## The Debye temperature of crystals that contain niobium and the choice of a crystal

A Debye temperature of 572.0 K, within 9.0 K, is sought among 10 crystals that contain niobium, calculating the candidates one by one with PBEsol in the unnamed code. Earlier calculations supply the mean nearest-neighbour distance of the candidates, which the table below collects.

| candidate | structure | mean nearest-neighbour distance (Å) |
|---|---|---|
| Zr3TiNb2N6 | C2/m | 2.192 |
| TiNbMoC2 | R3m | 2.117 |
| Nb2AlN | P6_3/mmc | 2.338 |
| Nb2Al3Ni | P6_3/mmc | 2.550 |
| ZrNbCN | P3m1 | 2.229 |
| Nb3W2 | Fmmm | 2.741 |
| TiNbAl6 | P4/mmm | 2.698 |
| Ta2NbCN2 | P3m1 | 2.210 |
| NbRu3Si2 | P4/mmm | 2.532 |
| Nb2VCN2 | I4mm | 2.092 |

For crystals that contain niobium, earlier results show that a larger mean nearest-neighbour distance mostly goes with a lower Debye temperature, and this guides the choice.

Starting with Nb3W2, the result is 325.1 K. This result is too low, so a crystal with a smaller mean nearest-neighbour distance is taken next: ZrNbCN, with a mean nearest-neighbour distance of 2.229 Å. It gives 673.0 K. A linear estimate from the last two results places the target near a mean nearest-neighbour distance of 2.378 Å. The closest remaining candidate is Nb2AlN (2.338 Å), which gives 574.4 K. With this value inside the tolerance, the search is complete after three runs.